At which strain along [001] under uniaxial stress does the band gap of Li2HfWO6 (C2) come to 3.498 eV, within 0.004 eV? The question was answered with PBE calculations carried out in VASP 6.6.1. Runs are available at -1.6, -0.8, 0, +0.8 and +1.6 % and at no other settings, which means the setting in question can only be one of these.

At −1.6 %, the first value obtained is 3.400 eV. The first run sat at one end of the available settings, and its value came out too low. That left settings on one side only, so the search moved to −0.8 %, which gave 3.434 eV. From a straight line through the last two runs, the target should be reached at about +0.71 %. The next run is therefore made at +0.8 %, the nearest setting available, and gives 3.486 eV. Continuing in the same direction, the next run at +1.6 % gives 3.506 eV. Although 3.498 eV falls between the results of the adjacent settings +0.8 % and +1.6 %, neither lies within the tolerance, so the search ends without a match. The best available setting is +1.6 %, giving 3.506 eV, and interpolating linearly between the two results gives about +1.28 %.